We look for a longitudinal speed of sound of 4.25 km/s, within 0.09 km/s, among 12 crystals that contain copper. The longitudinal speed of sound is calculated with PET-OMat-S in UPET, one candidate at a time. The table below lists the volume per atom for every candidate, taken from earlier calculations.

| candidate | volume per atom (Å³) |
|---|---|
| Cu7Au (Fm-3m) | 12.669 |
| Cu3Ru (Cmmm) | 12.459 |
| Th2Cu (I4/mcm) | 25.700 |
| CdCu3O4 (Pm) | 12.514 |
| Cu2GeSe2S (Cmc2_1) | 21.039 |
| Ni2Cu5 (C2/m) | 11.425 |
| MgFeCuMo (P4mm) | 14.392 |
| In2Cu (antifluorite) | 21.539 |
| Co3Cu3W2 (Amm2) | 12.236 |
| CdCuO2 (P-4m2) | 12.397 |
| In2Cu2Bi (P3m1) | 21.846 |
| Al3NiCu (P3m1) | 14.247 |

Earlier results give us a rule of thumb for crystals that contain copper. When the volume per atom is larger, the longitudinal speed of sound is mostly lower. This guides which candidate we try. We begin with Cu3Ru and get 5.22 km/s. We are above the target. So we look for a larger volume per atom. MgFeCuMo, at 14.392 Å³, gives 5.22 km/s. Too high. The next candidate should have a larger volume per atom. We choose Cu2GeSe2S, whose volume per atom is 21.039 Å³, and get 4.39 km/s. From the last two results, a straight line points to a volume per atom of roughly 22.160 Å³. We take In2Cu2Bi, with 21.846 Å³, as the closest. It gives 2.90 km/s. The result is too low. We move to a smaller volume per atom and take In2Cu (21.539 Å³). It gives 3.35 km/s. After five runs, the search stops here without a match. The results so far, read together with the rule that guided the search, put the wanted volume per atom between 21.039 Å³ and 21.539 Å³. None of the untried candidates falls in that range. The closest result was for Cu2GeSe2S, at 4.39 km/s.